Here we search among 11 crystals of space group R-3m that contain carbon for one with a density of 11.66 g/cm³, within 0.40 g/cm³. Each candidate is calculated in turn with r2SCAN in VASP. For every candidate we already know the mean atomic mass, given in the following table.

```
candidate  mean atomic mass (u)
Zr4CN3                     52.4
Ti4CN3                     30.7
Ta2GeC                    111.6
YAl2CNO                    30.8
LiMoC2                     31.7
Hf4CN3                     96.0
Hf5C2N3                    95.8
Hf6TiC7                    85.9
SrCN2                      31.9
Ta3Nb2C5                   78.9
ScAlCO                     25.0
```

For crystals of space group R-3m that contain carbon, earlier results suggest that the density is mostly higher where the mean atomic mass is higher. We let this guide the search. Our first choice is YAl2CNO. Its density is 4.19 g/cm³. The result is below the target, so we pick a crystal with a higher mean atomic mass. Hf6TiC7, at 85.9 u, gives 11.76 g/cm³. So this is the crystal in question, and no further candidates need to be checked.